### Strain along [010] under uniaxial stress as a handle on the volume per atom of Mo4Te6SeS (Pm)

In this exercise, the strain along [010] under uniaxial stress is varied until the volume per atom of Mo4Te6SeS (Pm) lies within 0.01 Å³ of 23.29 Å³. The volume per atom is calculated with MACE-MPA-0+D3(BJ) in MACE. You may choose from -1, -0.5, 0, +0.5 and +1 %, and no other settings are possible.

Starting at −1 %, the result is 23.10 Å³. So far the result is too low, and it is known that stretching a crystal usually gives it more volume. The search therefore continues with 0 % and obtains 23.20 Å³.

A straight line through the last two runs reaches the target at about +0.90 %. The nearest available setting is +1 %, which gives 23.30 Å³. That is close enough to 23.29 Å³ to lie within the tolerance, so the search stops after three runs.

To summarise, the next table shows all of these runs in the order they were performed.

| strain (%) | volume per atom (Å³) |
|---|---|
| −1 | 23.10 |
| 0 | 23.20 |
| 1 | 23.30 |